The aim was to find which of 11 crystals of space group Cm had a band gap of 0.49 eV, within 0.05 eV. The band gap was calculated for one candidate at a time with LDA in GPAW. The structures used here had first been relaxed with r2SCAN.

The following table lists the mean atomic mass of each candidate, which was known before any calculation.

| candidate | mean atomic mass (u) |
|---|---|
| TaNbWMoAs8 | 96 |
| Zn3HgSe2S2 | 77 |
| Al4GaB3As8 | 51 |
| Hg5PbSe3S3 | 129 |
| AlGa3InAsP4 | 55 |
| ZnCdSe2 | 84 |
| Ge3Sn5 | 101 |
| Mg2In2CdSiO8 | 39 |
| Cu3SbTeS3 | 67 |
| Cd5PbSe3S3 | 92 |
| Al3GaIn2Sb3As3 | 81 |

Candidates were chosen using a trend seen in earlier results for crystals of space group Cm, where a higher mean atomic mass mostly came with a smaller band gap.

First, Ge3Sn5 was calculated, giving 0.00 eV. Being too low, this pointed to a crystal with a lower mean atomic mass. The choice was Zn3HgSe2S2, with 77 u, and it gave 0.48 eV. This crystal satisfied the target within the tolerance, and no further candidates were checked.